Calculations with LDA in Quantum ESPRESSO were made, one candidate at a time, to find which of 13 crystals of 5 elements reached a band gap of 2.01 eV, within 0.10 eV. Relaxation of the crystal structures had been carried out beforehand with r2SCAN.

For all candidates, the mean atomic mass had already been established. It is listed below.

```
candidate      structure  mean atomic mass (u)
KLaZrTiO6            I-4                 41.31
Sr2TiTaNi2As4       C222                 82.11
CaH2CClO3           C2/m                 17.19
HfSiGeSnO8          Cmmm                 43.83
Ti4Ta2WMoSi8        Amm2                 66.11
ZrSi4Ge2SnO16         Cm                 30.15
Ni2PdPtSiGe3          Pm                 83.11
NaCaHfNbO6         F-43m                 43.05
CsRb2KZr2F12        P3m1                 41.85
NaHfNbPbO6         F-43m                 59.76
GaCd2AgSe3S           Cm                 83.92
Ni2PdPtSi3Ge          Pm                 71.97
MgAl2Ga2CdO8        Imm2                 32.72
```

Among crystals of 5 elements, earlier results had shown that a higher mean atomic mass was mostly accompanied by a smaller band gap. I used this to choose the next candidate.

The search began with MgAl2Ga2CdO8, which gave 2.82 eV. As the result lay above the target, CsRb2KZr2F12 was taken next for its higher mean atomic mass of 41.85 u, and it gave 6.78 eV. Contrary to the rule of thumb, CsRb2KZr2F12 moved the result away from the target. The mean atomic mass evidently did not decide the outcome on its own, and the search went on. Since the result was too high, the next candidate was chosen with a higher mean atomic mass. This was GaCd2AgSe3S (83.92 u), which gave 0.30 eV. A linear estimate from the last two results put the target near a mean atomic mass of 72.82 u. The closest remaining candidate was Ni2PdPtSi3Ge (71.97 u), which gave 0.00 eV. Against the rule of thumb, the result for Ni2PdPtSi3Ge lay further from the target than before. The mean atomic mass therefore did not account for everything, and the search proceeded. Since the result was too low, the next candidate was chosen with a lower mean atomic mass. This was NaCaHfNbO6 (43.05 u), which gave 2.49 eV. A straight line through the last two results placed the target at a mean atomic mass of about 48.62 u. Of the remaining candidates, HfSiGeSnO8 came nearest, with 43.83 u, and gave 1.98 eV. This was the crystal that had been sought, and the search ended there.